The question addressed here is which of 10 crystals that contain tantalum reaches a maximum instantaneous d-shell moment of 1.80 μB, with a tolerance of 0.01 μB. It is answered by calculating the maximum instantaneous d-shell moment with PBEsol+DMFT in w2dynamics 1.1.5 on the bands of Quantum ESPRESSO 7.5, candidate by candidate. The crystal structures had been relaxed with r2SCAN before these calculations were performed. The calculations assume a paramagnet at 600 K.

For each candidate, the maximum lasting d-shell moment is available from earlier work and appears in the table below.

| candidate | structure | max. lasting moment of a d shell (μB) |
|---|---|---|
| Ta3VC4 | Pm-3m | 0.296 |
| TaVSi2P2 | P4mm | 0.108 |
| TaRuSb | half-Heusler | 0.000 |
| TaVSi | P4/nmm | 0.509 |
| TiTa2Si6 | C222 | 0.052 |
| TiTaAlW | P4mm | 0.083 |
| TaNbGe | I4/mmm | 0.104 |
| TaNb2CN2 | Amm2 | 0.087 |
| Ta2NbCN2 | Pm | 0.066 |
| TaCo3 | Cu3Au type | 0.218 |

The search is guided by earlier results for crystals that contain tantalum: in these, a larger maximum lasting d-shell moment is mostly accompanied by a larger maximum instantaneous d-shell moment. For the first candidate, TaVSi, the calculation yields 1.99 μB. Too high, so Ta3VC4 is tried next, with a smaller maximum lasting d-shell moment of 0.296 μB. Its result is 1.80 μB. The result is within the tolerance, and the search ends with this crystal.